Search among crystals that contain magnesium for a given effective electron mass

Which of 9 crystals that contain magnesium has an effective electron mass of 0.278 mₑ, within 0.030 mₑ? Candidates are calculated one after another with PBE, run in GPAW. Values of minimum direct gap from earlier calculations are given for each candidate in the table below.

| candidate | structure | minimum direct gap (eV) |
|---|---|---|
| MgPbTeSe | R3m | 0.9 |
| Mg5Zn3SeS7 | P3m1 | 2.0 |
| Ca2Mg4Bi3As | Cm | 0.5 |
| Mg2Zn2TeSe3 | P3m1 | 0.7 |
| Mg4SiSnO8 | F-43m | 3.1 |
| MgCdW2O8 | P2 | 3.2 |
| Mg3HgF8 | C2/m | 3.5 |
| MgZnO2 | P-4m2 | 1.9 |
| SrMgFeH6 | F-43m | 1.5 |

Earlier results for crystals that contain magnesium show that those with a larger minimum direct gap mostly have a larger effective electron mass. This was used to guide the choice. Ca2Mg4Bi3As is calculated first. Its effective electron mass comes out as 0.061 mₑ. Since the last value falls short of the target, a candidate with a larger minimum direct gap is chosen. Mg2Zn2TeSe3 (0.7 eV) gives 0.126 mₑ. A straight line through the last two results puts the target at a minimum direct gap of about 1.2 eV. Of those left, MgPbTeSe comes nearest (0.9 eV) and gives 0.225 mₑ. To bring the result up, MgZnO2 is calculated next, with a larger minimum direct gap of 1.9 eV. It gives 0.263 mₑ. This crystal matches the target, so the search is stopped. Total: four runs.